Using r2SCAN in the unnamed plane-wave code, the band gap was calculated for one candidate at a time, to find which of 12 crystals that contain tin reaches 1.7 eV, within 0.1 eV.

Earlier calculations give the following values of formation energy for the candidates.

| candidate | formation energy (eV/atom) |
|---|---|
| Ge3SnS8 (C2) | -0.4253 |
| GeSnSeS3 (P1) | -0.4103 |
| Cu4AuSn (C2) | 0.0196 |
| Ti3SnO8 (Immm) | -2.9294 |
| Cu3Ag3Sn2 (Pmm2) | 0.0987 |
| SnGeSiC (Pmm2) | 0.4505 |
| MgCdSn2P4 (I-4) | -0.2984 |
| ZrSn3O8 (I-42m) | -2.2050 |
| SnO2 (P4_2/nmc) | -1.6908 |
| CuAg2Sn3 (R-3c) | 0.1021 |
| SiGeSn2O8 (C2) | -1.9032 |
| Sn9Pb (C2) | 0.1192 |

Earlier results for crystals that contain tin show that those with a higher formation energy mostly have a smaller band gap. This guides the choice of the next candidate.

The first candidate is Cu4AuSn, whose band gap comes out at 0.0 eV. Too low, so we looked for a lower formation energy. The choice is SnO2, whose formation energy is -1.6908 eV/atom, and the result is 1.7 eV. So this is the crystal we were after, and no further candidates need checking.